# Locating the strain along [0001] under uniaxial stress at which ZnSiO3 (R32) attains a prescribed mean nearest-neighbour distance

We ask what strain along [0001] under uniaxial stress brings the mean nearest-neighbour distance of ZnSiO3 (R32) to 1.8441 Å, allowing a deviation of 0.0004 Å. The answer is sought through calculations with rigid-ion Morse in LAMMPS 22 Jul 2025. At our disposal are runs at the settings -3, -2, -1 and 0 % and at no others, and it is within this set that the answer has to be found.

At 0 %, the starting point, the result is 1.8530 Å. It is known that stretching a crystal usually moves its atoms apart. With the current value too high, this fixes the side on which the search must continue, and the run with −1 % returned 1.8498 Å. Taking the last two results as lying on a straight line gives an estimate of about −2.8 % for the target. The closest setting available is −3 %, where the calculation gives 1.8442 Å. This lies within the tolerance, and the search ends here.